TaVSe4 (P-6m2): the biaxial strain in the (0001) plane that gives a strain normal to the plane of -0.387 % within 0.080 % is sought. Each run uses PBE+D3(BJ) in GPAW. The available settings are -1.6, -0.8, +0.8 and +1.6 %, and no others can be run.

At -0.8 % the result is 0.396 %. As a crystal that is stretched in a plane usually gets thinner across it, a value that is too high calls for a step toward +0.8 %. That run gives -0.389 %. Close enough to the target of -0.387 %. Search finished.